Finding, among crystals of the CsCl type, a crystal that meets a required mean nearest-neighbour distance

The task is to find one of 9 crystals of the CsCl type whose mean nearest-neighbour distance is 2.5483 Å, within 0.0200 Å. The mean nearest-neighbour distance is obtained from calculations with LDA in VASP 6.6.1, made for a single candidate at a time. For guidance we have the mean atomic mass of each candidate, which is known in advance and given in the following table.

<table>
<tr><th>candidate</th><th>mean atomic mass (u)</th></tr>
<tr><td>AlRh</td><td>65</td></tr>
<tr><td>YRh</td><td>96</td></tr>
<tr><td>VFe</td><td>53</td></tr>
<tr><td>AlIr</td><td>110</td></tr>
<tr><td>PdPt</td><td>151</td></tr>
<tr><td>ZrCu</td><td>77</td></tr>
<tr><td>TmCd</td><td>141</td></tr>
<tr><td>VRu</td><td>76</td></tr>
<tr><td>CoRh</td><td>81</td></tr>
</table>

Earlier results for crystals of the CsCl type show that those with a higher mean atomic mass mostly have a larger mean nearest-neighbour distance as well, and this guides the choice among the candidates.

1. Taking ZrCu as the first candidate, we obtain a mean nearest-neighbour distance of 2.7684 Å.
2. To bring the result down, a crystal with a lower mean atomic mass is chosen, namely VFe at 53 u, and it yields 2.4326 Å.
3. The last two results, read as a straight line, place the target at a mean atomic mass of about 61 u. This points to AlRh, the nearest of the remaining candidates at 65 u, which gives 2.5579 Å.

The value lies within the tolerance, so this is the crystal the search was meant to find.